# Identification of a crystal with a specified ionisation energy among films that contain lithium

Which of 11 films that contain lithium has an ionisation energy of 6.6 eV, within 0.1 eV? Candidates were calculated one at a time using r2SCAN in VASP 6.6.1.

Values of band gap for all candidates, taken from previous calculations, were as follows.

\begin{tabular}{lrrr}
\hline
candidate & crystal structure & film & band gap (eV) \\
\hline
Li2SiO3(110) & Cmc2\_1 & 4.7 Å & 4.511 \\
Li2CN2(100) & I4/mmm & 3.7 Å & 4.071 \\
LiGaO2(100) & Pna2\_1 & 8.1 Å & 2.444 \\
Li2SO4(001) & P2\_1/c & 7.9 Å & 6.594 \\
LiNbO2(11-20) & P6\_3/mmc & 4.3 Å & 0.214 \\
LiGe2N3(110) & Cmc2\_1 & 4.8 Å & 2.554 \\
LiScO2(001) & P4\_12\_12 & 6.6 Å & 3.872 \\
Li3ICl2(110) & I4/mmm & 11.0 Å & 5.628 \\
CaLiN(010) & Pnma & 3.6 Å & 0.398 \\
Li3Al2GaO6(010) & C2/m & 4.3 Å & 3.083 \\
Li5NCl2(11-20) & R-3m & 9.0 Å & 2.088 \\
\hline
\end{tabular}

The candidates were ordered using a trend found in earlier results for films that contain lithium: those with a larger band gap mostly had a higher ionisation energy.

A first calculation for LiGe2N3(110) returned 5.6 eV. Since the value fell short of the target, LiScO2(001) was chosen for its larger band gap of 3.872 eV. The result was 5.2 eV. The rule of thumb failed for LiScO2(001), whose result moved further from the target. The band gap was clearly not the only influence, and the search proceeded. To bring the value up, a larger band gap was needed. Li3ICl2(110), at 5.628 eV, was calculated and returned 6.6 eV. This crystal satisfied the criterion, and the search was closed.